# Finding the pressure that gives W (bcc) a chosen Fermi velocity

At which pressure does the Fermi velocity of W (bcc) reach 8.664 ×10⁵ m/s within 0.010 ×10⁵ m/s? Determined by calculations with r2SCAN in VASP. Calculations can be run at 0, 3, 6 and 9 GPa and at no other settings.

First run at 0 GPa gives 8.439 ×10⁵ m/s. Since the first run, at an extreme setting, fell short, the remaining candidates all lie on one side. 3 GPa gives 8.516 ×10⁵ m/s.

A straight line through the last two runs reaches the target at about 8.8 GPa. The nearest available setting, 9 GPa, gives 8.663 ×10⁵ m/s. That matches 8.664 ×10⁵ m/s within tolerance, and the search stops here, after three runs.